For 8 crystals of space group R3m that contain sulfur, the question is which one reaches a density of 4.97 g/cm³ within 0.10 g/cm³. One candidate after another is calculated with r2SCAN+D4, using the unnamed code. Each candidate's mean atomic mass, known beforehand, is given in the following table.

```
candidate,mean atomic mass (u)
Mg5SeS4,32.9
Ag4Bi4Se7S,115.8
Ga4CdBi4S,125.9
Cu3AsSe3S,66.8
ZnS,48.7
AgSbSeS,85.2
Bi2TeSeS,131.3
Zn5SeS4,53.4
```

Among crystals of space group R3m that contain sulfur, a higher mean atomic mass has mostly gone with a higher density in earlier results. The choice of candidate follows this.

1. The search starts with Ag4Bi4Se7S, whose density is found to be 7.95 g/cm³.
2. This is too high, so a crystal with a lower mean atomic mass comes next: ZnS, whose mean atomic mass is 48.7 u. It gives 4.18 g/cm³.
3. A straight line through the last two results places the target at a mean atomic mass of about 62.8 u. Of the remaining candidates, Cu3AsSe3S comes closest (66.8 u), and it gives 5.46 g/cm³.
4. From a straight line through the two latest points, a mean atomic mass of about 59.9 u is expected to meet the target. Next comes Zn5SeS4, whose mean atomic mass of 53.4 u is the closest available, with a result of 4.44 g/cm³.

The search ended without a match. Based on the results gathered and the rule that guided the search, the wanted crystal was expected to have a mean atomic mass between 53.4 u and 66.8 u, yet none of the untried candidates fell within that range. The closest result was that of Cu3AsSe3S, at 5.46 g/cm³.